### Finding the biaxial strain in the (001) plane that gives ScS (rock salt) a chosen Fermi velocity

This search uses r2SCAN in GPAW 26.7.0 to find the biaxial strain in the (001) plane at which ScS (rock salt) reaches a Fermi velocity of 7.280 ×10⁵ m/s within 0.020 ×10⁵ m/s. Only a fixed set of settings is available for the runs, namely -1, 0, +1 and +2 %.

At 0 %, the starting point, the calculation yields 7.475 ×10⁵ m/s. That is higher than we want. One run alone does not show which way the setting should change, so a second run follows at -1 %, giving 7.561 ×10⁵ m/s.

Assuming the result changes linearly through the last two runs, the target lies at about +2.3 %. Using the nearest possible setting, +2 %, we obtain 7.100 ×10⁵ m/s. A straight line through the last two runs reaches the target at about +0.8 %. The nearest available setting is +1 %, which gives 7.285 ×10⁵ m/s. That is close enough to the target of 7.280 ×10⁵ m/s, and no further runs were needed. In total the search took four runs.